Among 16 point defects in crystals that contain silicon, I looked for one with a maximum gap near the Fermi level of 4.06 eV, give or take 0.10 eV. Each candidate was calculated separately with PBEsol in VASP 6.6.1. The table below lists the distance to the site's neighbours of each candidate, as known from earlier calculations.

```
candidate   crystal structure                                                              defect  mean distance to neighbours (Å)
ZnSiO3                    R32                                          Cd-doped, cell of 40 atoms                             2.10
Si2GeN4                P2_1/m                                                            12.5% Sb                             2.03
SiO2                     Ima2                                                             6.25% N                             1.70
Si3Ge3N8                 Imm2                                          Sb-doped, cell of 28 atoms                             2.07
Mg2SiGeN4                P2_1                                          Ga-doped, cell of 32 atoms                             1.92
ZnSiAsP                    Cc                                          Ga-doped, cell of 32 atoms                             2.38
SiGeSn2O8                Cmmm                                          Bi-doped, cell of 24 atoms                             2.16
SiCO4                  C222_1                                          Ga-doped, cell of 24 atoms                             1.81
Si5PbC6                  P3m1                                          Al-doped, cell of 36 atoms                             2.02
CsRbSiAs2                Ima2                                          Se-doped, cell of 30 atoms                             2.51
SiC                    P6_3mc  Al-doped, +1% biaxial strain in the (0001) plane, cell of 32 atoms                             1.99
Si3C5                   P-43m                                          Ge-doped, cell of 64 atoms                             1.92
Si5Ge                   I-4m2                                          Mg-doped, cell of 30 atoms                             2.57
Ti2Pt2SiGe                R3m                                           B-doped, cell of 24 atoms                             2.49
MgSiN2                 Pna2_1                                                            12.5% Sb                             2.07
Si2GeO6                    C2                                           V-doped, cell of 36 atoms                             1.78
```

Earlier results for point defects in crystals that contain silicon show that a larger distance to the site's neighbours mostly goes with a smaller maximum gap near the Fermi level, so that's a useful guide for picking the next candidate.

Starting with Bi-doped SiGeSn2O8, the calculated maximum gap near the Fermi level is 0.59 eV. That's below the target. Next is SiO2 with 6.25% N, whose distance to the site's neighbours is smaller at 1.70 Å, and it gives 4.11 eV. This crystal fits 4.06 eV, which means the search is over after two runs.